### Adjustment of strain along [001] under uniaxial stress toward a set volume per atom for Zn2GeSnN4 (Pc)

The volume per atom of Zn2GeSnN4 (Pc) was to be brought to 12.49 Å³, within 0.01 Å³, by choosing the strain along [001] under uniaxial stress. Each run used PET-MAD-S 1.6 in UPET. Runs were possible only at -0.75, 0, +0.75 and +1.5 %.

The search started at 0 %, which gave 12.40 Å³. The last value came out too low. As stretching a crystal usually gives it more volume, the appropriate side was clear, and +1.5 % produced 12.48 Å³. This was close enough to 12.49 Å³ to end the search. In total it took two runs.